Finding the share of As replaced by N that gives GaAs (zinc blende) a target lattice parameter a

At which share of As replaced by N does the lattice parameter a of GaAs (zinc blende) come to 5.342 Å, within 0.060 Å? To answer this, PBEsol calculations are run in Quantum ESPRESSO 7.5 at several settings. Calculations are possible at 0, 25, 50, 75 and 100 %. Settings in between these values are not covered.

At 100 %, the first calculation gives 4.499 Å. The first run used the setting at one end of the available range, and its result was too low. Only settings on one side of it remain, so the next run uses 75 %, which gives 4.801 Å. The last two results define a straight line that reaches the target at about 30 %. Since the closest setting available is 25 %, the next run uses it and gives 5.371 Å. The search is complete after three runs, because this value is within the tolerance.